Using PBEsol in SIESTA 5.4.2, we look for the biaxial strain in the (001) plane that brings the density of NiSi (Pnma) to 5.997 g/cm³, with a tolerance of 0.008 g/cm³. The available settings are limited to -1, 0, +1 and +2 %.

We start at 0 % and get 6.106 g/cm³.

Our current value is too high, and stretching a crystal usually lowers its density. The search therefore moves to +2 %, which gives 6.000 g/cm³. The search is complete after two runs. The setting +2 % gives 6.000 g/cm³, which meets the target of 5.997 g/cm³.